Calculations with PET-MAD-S 1.6+D3(BJ) in UPET were used to find the share of Si replaced by Hf that brings the volume per atom of Si2GeN4 (P2_1/m) to 12.8 Å³ within 0.2 Å³. Within this data set, the setting takes the values 0, 25, 50, 75 and 100 % only.

The search starts at 75 %, with a result of 13.9 Å³.

The result lies above the target. A second run at 50 %, needed to establish the direction, gives 12.8 Å³. This meets the target within the tolerance, so the search terminates.